## Using biaxial strain in the (100) plane to adjust the band gap of Ga3AlN4 (Cm)

The question is this. At which biaxial strain in the (100) plane does the band gap of Ga3AlN4 (Cm) reach 3.33 eV, within 0.02 eV? We answer it with calculations using HSE06@PBE in GPAW. The crystal structures were relaxed beforehand with PBE, a different method from the one used for these values. Not every setting can be computed. The runs are limited to 0, +1, +2 and +3 %.

A first calculation at +2 % gives 3.16 eV. This falls short of the target. A single run cannot tell us which way to move, so we add a run at +3 %. It gives 3.00 eV.

Following the straight line through the last two runs leads to about +0.9 %. So the next run is at +1 %, which yields 3.33 eV. We are now within the tolerance, and the search is complete.

The table below lists every run described above, in the order in which it was made.

| strain (%) | band gap (eV) |
|---|---|
| 2 | 3.16 |
| 3 | 3.00 |
| 1 | 3.33 |